# Looking through crystals of space group Pm that contain nitrogen for the right band gap

Here the task was to find, among 9 crystals of space group Pm that contain nitrogen, a crystal with a band gap of 1.31 eV (tolerance 0.07 eV). We worked through them one by one with LDA calculations in FLEUR. We did not relax the structures in these runs. That had been done beforehand with PBEsol.

This was the mean atomic mass we already knew for each candidate:

| candidate | mean atomic mass (u) |
|---|---|
| YSc6Ga3N10 | 35.4 |
| Al2GaInN4 | 36.8 |
| Y3Sc6GaN10 | 37.3 |
| La4HN3F2 | 63.7 |
| Ga3AlN4 | 36.5 |
| ZrHf3SiCN2 | 86.9 |
| NbVCN | 42.5 |
| ZrHf4TiN4 | 90.9 |
| YAlGa2N4 | 38.9 |

We relied on a trend from earlier results for crystals of space group Pm that contain nitrogen: a higher mean atomic mass mostly came with a smaller band gap.

We picked ZrHf4TiN4 to start with, and it came out at 0.00 eV.

It was too low, so we went for a crystal with a lower mean atomic mass. That was La4HN3F2, at 63.7 u, and it came out at 1.32 eV.

That result met the target, and we were done after two runs.